For WMoS4 (P-6m2), the question is what strain along [11-20] under uniaxial stress gives a volume per atom of 18.24 Å³, within 0.02 Å³. Runs at different settings were calculated in VASP with rev-vdW-DF2. No settings other than 0, +1, +2 and +3 % can be used in the calculations.

Starting at 0 %, the calculated value is 17.92 Å³. At this stage the value is too low. Since stretching a crystal usually gives it more volume, the search moved to +2 %, and the calculation there gave 18.13 Å³. A straight line through the last two runs reaches the target at about +3.0 %. The nearest setting available is +3 %, which gives 18.23 Å³. With this value inside the tolerance, the search is finished.